Candidates are 10 crystals of space group R-3 that contain oxygen. Want band gap at 1.9 eV, within 0.1 eV. r2SCANh in the unnamed code, one at a time. Geometry came from an earlier relaxation with PBE, not with the method used here. Mean atomic mass for all candidates, known beforehand:

| candidate | mean atomic mass (u) |
|---|---|
| Li2TaPO6 | 32 |
| La2FeBiO6 | 64 |
| MgSiO3 | 20 |
| MgTiO3 | 24 |
| La2GaFeO6 | 50 |
| MgSnO3 | 38 |
| Li2TaNbO6 | 38 |
| La2ScFeO6 | 47 |
| ZnSnO3 | 46 |
| Li2TaSbO6 | 41 |

For crystals of space group R-3 that contain oxygen, a higher mean atomic mass mostly goes with a smaller band gap. That is from earlier results. We use it to pick the next candidate.

MgSnO3 first. Result: 4.0 eV. Over target, so higher mean atomic mass next. Candidate La2GaFeO6, mean atomic mass 50 u. Result: 2.9 eV. Linear estimate for mean atomic mass: 61 u. La2FeBiO6 is closest among those left, with 64 u. Value 2.0 eV. This is the crystal we were looking for. The search ends.